The question addressed is which of 8 sheets that contain tin has an electron affinity of 2.757 eV, within 0.080 eV. The electron affinity is calculated one candidate at a time with LDA in GPAW. Relaxation of the crystal structures was carried out earlier with PBE.

For each candidate, the band gap has been determined in earlier calculations. These values are collected in the table below.

| candidate | band gap (eV) |
|---|---|
| SiGeSn2S8 | 0.63 |
| SiGeSn2Se4S4 | 0.36 |
| SnO | 2.84 |
| ZrTiSnS6 | 0.34 |
| Si4Sn2As3P3 | 1.54 |
| SnBiSbSe4 | 0.45 |
| SiGeSn2Se6S2 | 0.30 |
| SiGeSn2Se2S6 | 0.45 |

The selection is guided by a trend seen in earlier results for sheets that contain tin: where the band gap is larger, the electron affinity is mostly smaller.

A first calculation was made for SiGeSn2Se4S4, giving 5.969 eV. The last result lies above the target, which points to a crystal with a larger band gap. SnO, at 2.84 eV, produces 2.747 eV. The target of 2.757 eV is met by this crystal, so the search is ended here.